# Which of the crystals that contain magnesium reaches the wanted density

The question here is which of 10 crystals that contain magnesium has a density of 4.92 g/cm³, within 0.09 g/cm³. The density is calculated for one candidate at a time with PBEsol in VASP 6.6.1.

Each candidate's mean atomic mass is already known and serves as a guide. The values are listed below.

```
candidate	structure	mean atomic mass (u)
MgSi	Pnma	26.20
Mg2BeS3	Imm2	25.63
MgSe	rock salt	51.64
MgTiF4	P4/mmm	24.69
MgI	wurtzite	75.60
MgS	rock salt	28.18
MgH8C2S2N2O4	P2_1/c	11.19
MgS	wurtzite	28.18
Mg2BeS3	R-3m	25.63
MgTe	rock salt	75.95
```

Among crystals that contain magnesium, earlier results show that those with a higher mean atomic mass mostly have a higher density. This guides the choice of the next candidate.

The first calculation, for Mg2BeS3 (R-3m), yields 2.34 g/cm³. This is too low, so the next candidate should have a higher mean atomic mass. The choice is MgTe, whose mean atomic mass is 75.95 u, and it gives 4.90 g/cm³. This crystal satisfies the target within the tolerance, which ends the search after two runs.